Selection among crystals with the rock-salt structure of a crystal with a prescribed minimum direct gap

A minimum direct gap of 5.8 eV, within 0.1 eV, is to be found among 10 crystals with the rock-salt structure. Calculations with PBE in FLEUR are carried out for one candidate at a time. The structures used here had previously been relaxed with r2SCAN.

The mean atomic mass of each candidate is already known and is listed in the table below.

<table>
<tr><th>candidate</th><th>mean atomic mass (u)</th></tr>
<tr><td>PbS</td><td>119.6</td></tr>
<tr><td>AlN</td><td>20.5</td></tr>
<tr><td>BaO</td><td>76.7</td></tr>
<tr><td>BaSe</td><td>108.2</td></tr>
<tr><td>CsBr</td><td>106.4</td></tr>
<tr><td>BaTe</td><td>132.5</td></tr>
<tr><td>BaS</td><td>84.7</td></tr>
<tr><td>RbBr</td><td>82.7</td></tr>
<tr><td>KCl</td><td>37.3</td></tr>
<tr><td>CsI</td><td>129.9</td></tr>
</table>

For crystals with the rock-salt structure, a higher mean atomic mass has mostly been found to go with a smaller minimum direct gap in earlier results, and the choice of the next candidate is guided accordingly.

The search begins with CsI, and its minimum direct gap is found to be 3.9 eV. A crystal with a lower mean atomic mass is needed because the last value is too low. The choice falls on BaS (mean atomic mass 84.7 u), which gives 2.4 eV. The result obtained for BaS does not follow the expected trend and moves away from the target. Hence the mean atomic mass is not all that counts, and additional candidates are calculated. A crystal with a lower mean atomic mass is needed because the last value is too low. The choice falls on AlN (mean atomic mass 20.5 u), which gives 5.8 eV. The result lies within the tolerance of the target, so this is the crystal that was looked for, and the search is concluded after three runs.